This search asks which thickness of a film with (110) faces gives GaP (zinc blende) an electron affinity of 4.744 eV, to within 0.040 eV. Each step is an HSE06@PBE calculation in GPAW 26.7.0. We take the structures as relaxed with r2SCAN and do not relax them again. Each candidate setting must come from this list: 5.8, 9.7, 13.6 and 17.5 Å.

A first calculation at 17.5 Å yields 3.984 eV. No setting lies past the first one, and that first run gives a value that is too low. The search therefore turns to the remaining side and tries 9.7 Å, which produces 4.114 eV. The change moved the result toward the target but not all the way. A run at 5.8 Å gives 4.760 eV. The value falls inside the tolerance around the target, which ends the search after three runs.

The table below lists every run described above, in the order we carried them out.

```
thickness (Å),electron affinity (eV)
17.5,3.984
9.7,4.114
5.8,4.760
```